This entry records a search among 8 crystals that contain thallium for a formation energy of −2.222 eV/atom, within 0.070 eV/atom. I run optB88-vdW in CP2K for one candidate at a time. Below are the candidates with their known mean atomic mass.

```
candidate	mean atomic mass (u)
LaTlS2 (R-3m)	102
InTl2Bi3 (P4/mmm)	192
LaTlSe2 (R-3m)	125
CaTl (CsCl type)	122
Ti3TlC (Pm-3m)	72
Tl6BiSb5 (P-4m2)	170
CsNaYTlCl6 (F-43m)	66
LaTlTe2 (R-3m)	150
```

For crystals that contain thallium, earlier results suggest that the formation energy is mostly higher when the mean atomic mass is higher. I pick the next candidate with this in mind.

1. My first calculation is for Tl6BiSb5. The result is 0.200 eV/atom.
2. That is too high, so I take a crystal with a lower mean atomic mass: CsNaYTlCl6, with 66 u. It gives −2.212 eV/atom.

That matches the target of −2.222 eV/atom, so the search ends here after two runs.